Effective hole mass of HfSiO4 (Cmmm) as a function of shear strain between [010] and [100]

The question addressed here is which shear strain between [010] and [100] gives HfSiO4 (Cmmm) an effective hole mass of 1.708 mₑ, with a tolerance of 0.006 mₑ. The answer is obtained from SCAN calculations in VASP. The set of admissible settings is restricted to 0, +1.5, +3 and +4.5 %.

Starting at 0 %, the value obtained is 1.672 mₑ.

With the first run placed at the limit of the range and its value below the target, the choice of direction is fixed. The workflow proceeds to +1.5 %, for which the result is 1.677 mₑ.

Since the previous step moved toward the target without reaching it, the setting is advanced to +3 %, where the result is 1.711 mₑ.

The deviation from 1.708 mₑ is within the tolerance. The search is therefore complete after three runs.